Locating the pressure that yields a desired lattice parameter a for Zr2HfTaSi4 (Pmmm)

At which pressure does the lattice parameter a of Zr2HfTaSi4 (Pmmm) reach 3.8277 Å, within 0.0020 Å? We answer this with PBE calculations in CP2K. Calculations are available only at 0, 1.5, 3 and 4.5 GPa.

A first calculation at 0 GPa returns 3.8343 Å.
3 GPa is chosen next because the value is too high and pressure usually shortens the lattice parameters. This run gives 3.8106 Å.
From a straight line through the last two runs, the target lies near 0.8 GPa. Running at the nearest setting, 1.5 GPa, yields 3.8223 Å.
Neither 0 GPa nor 1.5 GPa, which are neighbours in the set of available settings, reaches the target of 3.8277 Å within the tolerance, although their results lie on opposite sides of it. 1.5 GPa gives the closest value, 3.8223 Å. A linear estimate places the target at roughly 0.8 GPa.